Here the goal is a minimum direct gap of 0.63 eV, to within 0.10 eV, among 11 crystals of three elements. I did the calculations one by one with BLYP in Quantum ESPRESSO. All geometries had been relaxed with PBEsol before I ran these calculations. For each candidate I already had the mean atomic mass, shown in this table.

```
candidate  structure  mean atomic mass (u)
NaBiF6           R-3                  43.2
AgBO2         P2_1/c                  37.7
AlTlP2           R3m                  73.3
TaNbN2          Imm2                  75.5
AlIn3O6           R3                  46.7
NaAsF6           R-3                  26.5
Zr3HfO8         C2/m                  48.3
TaAgO3          R-3c                  67.4
Mn2SeS          R-3m                  55.2
Pb4SeS3        Pm-3m                 125.5
ZnTeO4         F-43m                  42.8
```

In earlier results for crystals of three elements, the ones with a higher mean atomic mass mostly had a smaller minimum direct gap, which is what I used here. For Zr3HfO8, my first candidate, the minimum direct gap is 3.76 eV. This is too high, so a crystal with a higher mean atomic mass is next: Pb4SeS3, with 125.5 u. It gives 0.35 eV. That is too low. The next candidate has a lower mean atomic mass. It is TaNbN2, at 75.5 u, and it gives 0.71 eV. This crystal is the one I was searching for.